Finding the strain along [100] under uniaxial stress that gives Sc2AlInN4 (C2/m) the right minimum optical phonon frequency

To settle which strain along [100] under uniaxial stress yields a minimum optical phonon frequency of 137.97 cm⁻¹ for Sc2AlInN4 (C2/m), within 0.80 cm⁻¹, a series of PBE calculations was run in VASP 6.6.1. Because runs can only be performed at 0, +0.8, +1.6 and +2.4 %, the question comes down to choosing among these settings.

Starting at 0 %, the calculation returns 143.15 cm⁻¹.

The search began at the edge of the range, where the result turned out too high. That narrowed the options to settings on one side only, and the following run, with +1.6 %, gives 133.24 cm⁻¹.

A linear estimate from the last two runs points to roughly +0.84 %, so the next run uses the nearest available setting, +0.8 %, and yields 138.49 cm⁻¹.

This result is close enough to the target of 137.97 cm⁻¹, and the search stops.